This section determines the pressure that brings the Debye temperature of CaCO3 (R-3c) to 507.48 K, to within 0.40 K, using PBEsol as implemented in VASP 6.6.1. Calculations are available only at the settings 0, 2.5, 5 and 7.5 GPa.

The first run, at 2.5 GPa, gives 505.74 K.

Since the result is too low and its dependence on the setting is not yet known, a second calculation is made at 0 GPa, giving 501.09 K.

Moving the setting this way made the result worse, so the next run is placed on the other side, at 7.5 GPa, where it gives 509.09 K.

From the last two runs, a linear estimate puts the target at roughly 6.0 GPa. At 5 GPa, the nearest setting available, the result is 507.51 K.

This meets the target of 507.48 K within the tolerance, and the search concludes after four runs.

The following table summarizes every run in the order in which it was performed.

| pressure (GPa) | elastic Debye temperature (K) |
|---|---|
| 2.5 | 505.74 |
| 0 | 501.09 |
| 7.5 | 509.09 |
| 5 | 507.51 |